**Biaxial strain in the (001) plane and the density of Ga3In5O12 (P1)**

At which biaxial strain in the (001) plane does the density of Ga3In5O12 (P1) reach 7.330 g/cm³, within 0.010 g/cm³? Calculations with PET-OMAD-S in UPET answer this question. Runs are restricted to -1, 0, +1 and +2 %, and no intermediate settings can be computed.

A first run at 0 % results in 7.271 g/cm³.

So far the value is too low. Since stretching a crystal usually lowers its density, the next setting lies on the side that corrects this, and -1 % gives 7.331 g/cm³. The target of 7.330 g/cm³ is met within the tolerance, and no further runs are needed.